The aim is to find the share of Cu replaced by Ag at which the density of CuSbS2 (Pnma) reaches 4.995 g/cm³, within 0.007 g/cm³. Calculations with HSE06 in VASP 6.6.1 are used. Results can be obtained for 0, 25, 50, 75 and 100 %, but not for intermediate or other settings.

We start at 0 % and obtain 4.941 g/cm³. With the value of the first run too low at the extreme setting, the search can proceed in one direction only. It continues with 50 %, giving 5.021 g/cm³. By linear estimate from the last two runs, the target lies at about 34 %. The run at 25 %, the nearest setting available, gives 4.992 g/cm³. This lies within the tolerance, and the search is complete.